# Searching over the biaxial strain in the (0001) plane to reach a target mean nearest-neighbour distance for Al2O3 (R-3)

The task was to find the biaxial strain in the (0001) plane that brought the mean nearest-neighbour distance of Al2O3 (R-3) to 1.8448 Å, within 0.0010 Å. Each run was a PBEsol calculation done in VASP 6.6.1. We could only run calculations at -0.8, 0, +0.8 and +1.6 %, so we limited the search to these settings.

We started at +1.6 % and got 1.8721 Å. We were too high at this stage. Since stretching a crystal usually moves its atoms apart, we moved to 0 %, on the side that should correct this. That run gave 1.8537 Å. The last two runs defined a straight line, which met the target at about −0.77 %. We chose −0.8 % as the nearest setting, and it gave 1.8447 Å. Since this was close enough to the target of 1.8448 Å, no further runs were needed.